# Share of Te replaced by S and the density of PdTe2 (Pa-3)

In this example, runs with PBE in VASP are made at different settings of share of Te replaced by S until the density of PdTe2 (Pa-3) lies within 0.1 g/cm³ of 5.4 g/cm³. The admissible settings are 0, 37.5, 62.5, 75 and 100 %, and no values between them are computed.

Starting at 62.5 %, the calculation gives 6.5 g/cm³. The result exceeds the target, but from one run alone the direction of change is unknown. A second run at 0 % gives 8.0 g/cm³.

The result moved in the wrong direction. A run at 100 %, on the other side, gives 5.4 g/cm³. This is within the tolerance, so the search ends.